Finding the strain along [001] under uniaxial stress that gives BaSrTi2O6 (P4/mmm) its wanted volume per atom

Calculations with PBE in VASP 6.6.1 tell us at which strain along [001] under uniaxial stress the volume per atom of BaSrTi2O6 (P4/mmm) equals 12.741 Å³ within 0.005 Å³. The available runs use -0.5, 0, +0.5 and +1 %, and nothing lies in between.

At 0 %, the first calculation yields 12.681 Å³.

So far the value is too low. We know that stretching a crystal usually gives it more volume. This points to +1 % as the next setting, and it yields 12.744 Å³.

That is close enough to the target of 12.741 Å³, and the search ends here.